SiO2 (rutile): adjusting thickness of a film with (100) faces to reach a set ionisation energy

We looked for the thickness of a film with (100) faces at which SiO2 (rutile) has an ionisation energy of 10.26 eV, to within 0.01 eV, using HSE06@PBE in GPAW. Structure relaxation had been done in advance, with PBEsol. Only the settings 4.2, 6.3, 8.4 and 10.5 Å were available for the runs.

At 10.5 Å, the first calculation gave 10.00 eV. After the first run at the end of the range gave too low a value, the only settings left were on one side of it. We ran 8.4 Å next. The result was 10.05 eV. Still short of the target, though moving the right way. We went on to 6.3 Å, which gave 10.09 eV. The direction was right, but the step fell short. We went further, to 4.2 Å, and got 10.25 eV. This was close enough to 10.26 eV, which ended the search after four runs.